### Pressure and the band gap of Zr3HfO8 (Pmmm)

Calculations with PBE0 in VASP 6.6.1 are used to identify the pressure that brings the band gap of Zr3HfO8 (Pmmm) to 5.86 eV, within 0.01 eV. Structural relaxation preceded these calculations and was performed with PBE. Calculations can be performed only at the following settings: 0, 3, 6 and 9 GPa.

The first run, at 6 GPa, gives 5.83 eV.

As the value is too low and the direction of change is not yet known, a second run at 9 GPa is performed, with a result of 5.86 eV. The value falls within the accepted tolerance, which brings the search to an end after two runs.